## Selection among crystals that contain silicon of a crystal with a prescribed effective electron mass

The following question is considered: which of 8 crystals that contain silicon has an effective electron mass of 0.61 mₑ, within 0.01 mₑ? The effective electron mass is obtained with EV93 in VASP, one candidate after another. Prior to these calculations, the structures had been relaxed with HSE06. The table below lists the band gap of the candidates, as obtained in earlier calculations.

```
candidate  structure  band gap (eV)
SnSiO4        P6_3mc          3.327
SiO2        P6_3/mmc          5.427
SiSn3O8         P3m1          2.314
Ca2SiGeO6      Fm-3m          2.536
Y2CdSiO6         R-3          4.042
Si3SnO8         P3m1          3.514
In2CdSiO6        R-3          1.695
Lu2CdSiO6        R-3          3.610
```

For crystals that contain silicon, a larger band gap has mostly been found to go with a larger effective electron mass in earlier results, and the choice of the next candidate is guided accordingly.

For the first candidate, SnSiO4, the calculation gives 0.50 mₑ.

Since the value falls short of the target, a candidate with a larger band gap is chosen, namely Y2CdSiO6 (4.042 eV). The calculation yields 0.50 mₑ.

To raise the result, a crystal with a larger band gap is required, and SiO2, with 5.427 eV, is selected. It gives 0.61 mₑ.

The target of 0.61 mₑ is met within the tolerance, and the search among the crystals ends here.